## Matching a target Young's modulus within crystals of space group I-4m2

The task is to find, among 10 crystals of space group I-4m2, one with a Young's modulus of 181.59 GPa ± 5.00 GPa. The candidates are calculated one after another with PET-MAD-S 1.6 in UPET 0.3.1.

Values of mean nearest-neighbour distance, known from earlier calculations, are as follows for each candidate.

```
candidate    mean nearest-neighbour distance (Å)
Zn3Be2Se4S                                  2.32
Ga2CuAsS2                                   2.34
Zn5TeSe2S2                                  2.42
TiAlAgRu                                    2.65
AlB2As3                                     2.17
ZnHg4S5                                     2.50
LaSiGe                                      2.68
Al5GaIn2As8                                 2.49
Zn3Cd2SeS4                                  2.42
Si4GeC5                                     1.90
```

For crystals of space group I-4m2, earlier results suggest that a larger mean nearest-neighbour distance usually comes with a lower Young's modulus, so the choice follows that trend.

The first candidate is Al5GaIn2As8. Its Young's modulus comes out as 89.22 GPa.

Since the value falls short of the target, we turn to a crystal with a smaller mean nearest-neighbour distance, Ga2CuAsS2 (2.34 Å). Its result is 91.89 GPa.

The value is too low. Moving to a smaller mean nearest-neighbour distance, we calculate AlB2As3, whose mean nearest-neighbour distance is 2.17 Å, and obtain 183.85 GPa.

This matches the target of 181.59 GPa within the tolerance. The crystal sought has been found.